The question here is which of 13 crystals that contain nitrogen has a density of 4.48 g/cm³, within 0.20 g/cm³. The density is calculated one candidate at a time with PBE in Quantum ESPRESSO.

Each candidate's mean atomic mass is known in advance and appears in the table below.

| candidate | structure | mean atomic mass (u) |
|---|---|---|
| SrHfN2 | R-3m | 73.5 |
| HfVN2 | P3m1 | 64.4 |
| ScAl2GaN4 | Pm | 28.1 |
| TcN | rock salt | 55.5 |
| YAlGa2N4 | Pm | 38.9 |
| YN | WC type | 51.5 |
| ScAlInN3 | P3m1 | 38.1 |
| Ta2NbAlCN3 | Pmm2 | 67.0 |
| In4AsN3 | P-43m | 72.0 |
| Al3InN4 | P-43m | 31.5 |
| Hf5N5O2 | C2/m | 82.9 |
| Nb2CN | C2/m | 53.0 |
| Nb2RuN3 | P-62m | 54.8 |

For crystals that contain nitrogen, previous calculations suggest that a higher mean atomic mass usually goes together with a higher density. The search made use of this trend.

The first candidate is ScAl2GaN4, and its density comes out as 3.92 g/cm³. Since the result is below the target, a crystal with a higher mean atomic mass is chosen next. This is Al3InN4, whose mean atomic mass is 31.5 u, and it gives 4.41 g/cm³. This is within the tolerance of the target, so this crystal is the one that was looked for.